This search asks at which strain along [1-100] under uniaxial stress the volume per atom of KNbO3 (R3m) reaches 12.823 Å³, within 0.007 Å³. PBEsol calculations in the unnamed plane-wave code answer it. A run is possible at -1.5, -0.75, 0 and +1.5 %, and at no setting in between or beyond.

The first run, at 0 %, gives 12.843 Å³. Because the value is too high and stretching a crystal usually gives it more volume, the search chooses -0.75 % next. That run returns 12.819 Å³. The target, 12.823 Å³, is reached within the tolerance, and the search stops. Between the runs, interpolation reaches exactly 12.823 Å³ at roughly -0.625 %.